We have 14 crystals that contain arsenic. We look for one with a Fermi velocity of 13.283 ×10⁵ m/s, within 0.300 ×10⁵ m/s. Each candidate is calculated separately with PBEsol, using GPAW 26.7.0. Start with what is known. Earlier calculations give the following mean nearest-neighbour distances for the candidates.

```
candidate  structure  mean nearest-neighbour distance (Å)
VFeAs2         P-3m1                                 2.41
AlInAs2         Amm2                                 2.72
AuAsPI          Pmm2                                 2.56
LiAs          P4/mmm                                 2.81
TiAs       rock salt                                 2.56
CoAs        wurtzite                                 2.28
CdSiAs2          R3m                                 2.41
AlGaSbAs        C2/m                                 2.73
GePbAs2          R3m                                 2.60
TlAs2         P6/mmm                                 2.94
VMnAsP          P3m1                                 2.35
ScAs       NiAs type                                 2.74
Fe2AsBr        P-6m2                                 2.41
NbAs         WC type                                 2.61
```

What do earlier results tell us? For crystals that contain arsenic, the Fermi velocity is mostly higher when the mean nearest-neighbour distance is larger. We pick candidates with this in mind.

For NbAs, the first candidate, we get 3.355 ×10⁵ m/s.

We are too low. A crystal with a larger mean nearest-neighbour distance should help. LiAs has 2.81 Å and gives 13.481 ×10⁵ m/s.

This matches the target of 13.283 ×10⁵ m/s, so this crystal is the answer.